## Searching crystals of space group Cmmm for a wanted transverse speed of sound

This search covers 10 crystals of space group Cmmm. The goal is a transverse speed of sound of 4.129 km/s, within 0.100 km/s. Candidates are calculated one at a time with PET-OMat-S in UPET.

Earlier calculations give the volume per atom of every candidate. These values are listed below.

```
candidate   volume per atom (Å³)
SnPb3Te4                  34.861
NiIr2RuSi8                15.005
LaCuPt4                   18.332
MnCu5                     12.197
MnCr5                     11.480
WMoO6                     15.410
Ir2RuWO8                  11.165
Ti8CN7                     9.694
NbV3O8                    10.943
ZrHfTi2N4                 10.904
```

The choice is guided by earlier results for crystals of space group Cmmm. In those, the volume per atom and the transverse speed of sound mostly move in opposite directions. A larger volume per atom therefore points to a lower transverse speed of sound. We begin with MnCr5, which gives 3.864 km/s. Too low. We move to a smaller volume per atom and choose Ti8CN7 (9.694 Å³). The result is 5.573 km/s. A linear estimate from the last two results points to a volume per atom near 11.203 Å³. The closest remaining candidate is Ir2RuWO8 (11.165 Å³). The result is 3.122 km/s. The last result is too low. We therefore try ZrHfTi2N4, whose volume per atom of 10.904 Å³ is smaller. This gives 4.142 km/s. The value agrees with 4.129 km/s within the tolerance. So this crystal is the one we wanted.